Finding the biaxial strain in the (001) plane that gives Hf3PbO8 (Immm) a chosen band gap

For Hf3PbO8 (Immm), the task is to find the biaxial strain in the (001) plane at which the band gap equals 2.95 eV to within 0.03 eV. The runs below are HSE06 calculations done in VASP 6.6.1. The structures used here come from an earlier relaxation with r2SCAN, not with the method of the present calculations. The runs can only be made at the following settings: -3, -2, -1 and 0 %.

As a starting point, we take -3 %. The result is 3.53 eV.

The first run was made at an extreme setting, and the result was above the target. This leaves settings on one side only. We therefore try -2 % next and obtain 3.34 eV.

A linear estimate from the last two runs puts the target near +0.1 %. The nearest setting we can use is 0 %. It gives 2.95 eV.

This is within the tolerance, so the search ends after three runs.